# Screening crystals of 5 elements for a target band gap

We sought, among 10 crystals of 5 elements, a crystal with a band gap of 5.80 eV to within 0.10 eV. Candidates were calculated one after another with HSE06@PBE using GPAW. Prior to these calculations, the geometries were relaxed with LDA.

The following table gives the known mean atomic mass of each candidate.

```
candidate       structure  mean atomic mass (u)
Cs2Hg2Sb2Se3S3         Cm                   104
AlGa6InAs6P2           Cm                    67
Zn8Cd2TeSe4S5          Pm                    68
BaSrZnMoO6          F-43m                    48
MgZnCdHgTe4           I-4                   114
MgZnCd4Se3S3           Pm                    73
Sr2ZrSnS2O4          I4/m                    51
KLiTaNbO6              R3                    42
TaAlSiGeO8          I-4m2                    36
ZnCd3TeSe2S            Cm                    90
```

Among crystals of 5 elements, a higher mean atomic mass has mostly been found together with a smaller band gap in earlier results, and the selection of candidates was guided accordingly.

For MgZnCd4Se3S3, the first candidate, the calculation yields 2.08 eV. As the result falls short of the target, we turned to a crystal with a lower mean atomic mass, namely TaAlSiGeO8 (36 u), which yields 5.83 eV. As this value matches the target within the tolerance, the search ends with this crystal, after two runs in total.